The exercise asked at which share of Co replaced by Pd the lattice parameter b of FeCo5 (Cm) reached 2.724 Å, within 0.009 Å. Calculations with PBEsol in VASP were used to answer it. Runs could be carried out only at 0, 20, 60, 80 and 100 %, so the search was restricted to these settings.

A first run was made at 60 %. It gave 2.668 Å. Too low, but one run alone did not reveal which way to move. A run at 100 % followed and gave 2.730 Å. This was within the tolerance of the target, and the search ended after two runs. An interpolation between the runs placed the exact value of 2.724 Å at about 96.1 %.